Which of 8 crystals of two elements has a mean nearest-neighbour distance of 2.53 Å, to within 0.04 Å? To answer this, the mean nearest-neighbour distance is calculated with PBE+D3 in CP2K for one candidate at a time.

The mean atomic mass of each candidate, already known, is listed in the following table.

```
candidate   structure  mean atomic mass (u)
TeSe5              C2                  87.1
SiAs2            Pa-3                  59.3
BiTe            P-3m1                 168.3
AgPb3      Cu3Au type                 182.4
AlH3            Fd-3m                   7.5
AuBr         P4_2/ncm                 138.4
CaS         rock salt                  36.1
Ge7C               Cm                  65.1
```

Among crystals of two elements, a higher mean atomic mass has in earlier results mostly gone together with a larger mean nearest-neighbour distance. The search draws on this tendency.

For AlH3, the first candidate, the calculation yields 1.71 Å. To raise the result, the search moves to a higher mean atomic mass, selecting TeSe5 (87.1 u). The value obtained is 2.50 Å. With this value, the crystal meets the target of 2.53 Å and the search is complete after two runs.